The question was at which share of As replaced by Sb the density of InAs (zinc blende) comes to 5.57 g/cm³, within 0.01 g/cm³. We answered it with PBEsol calculations in VASP 6.6.1. The accessible settings are restricted to 0, 25, 50, 75 and 100 %.

The starting point was 100 %, which gave 5.66 g/cm³. The search began at an extreme setting. That run gave a value above the target. All remaining candidates therefore lie on one side. The next run, at 75 %, gives 5.65 g/cm³. A further step in the same direction, to 50 %, gave 5.64 g/cm³. The direction was right, but the step too small. We therefore continued to 0 % and obtained 5.57 g/cm³. This lies within the tolerance of the target value. No further runs are needed.

The table that follows reports each run in the order of calculation.

| share replaced (%) | density (g/cm³) |
|---|---|
| 100 | 5.66 |
| 75 | 5.65 |
| 50 | 5.64 |
| 0 | 5.57 |